Aim: find among 9 crystals of the Cu3Au type one whose maximum atomic spin moment is 3.2 μB, within 0.1 μB. Candidates are run one by one with revTPSS in VASP.

For each candidate, the density of states near the Fermi level from previous calculations is listed below.

| candidate | DOS within 0.2 eV of the Fermi level (states/eV per atom) |
|---|---|
| Fe3Sn | 0.7 |
| MnAg3 | 0.5 |
| Fe3Ge | 0.6 |
| Fe3Si | 0.6 |
| MnAu3 | 0.5 |
| FeNi3 | 0.7 |
| MnNi3 | 0.8 |
| Ni3Pt | 1.4 |
| MnCu3 | 0.6 |

As a guide: in earlier results for crystals of the Cu3Au type, a higher density of states near the Fermi level usually came with a smaller maximum atomic spin moment.

1. The first candidate is Ni3Pt, and its maximum atomic spin moment comes out as 0.7 μB.
2. The value falls short, so we pick MnNi3, with a lower density of states near the Fermi level of 0.8 states/eV per atom. Result: 3.2 μB.

This crystal is the one sought, and the search ends.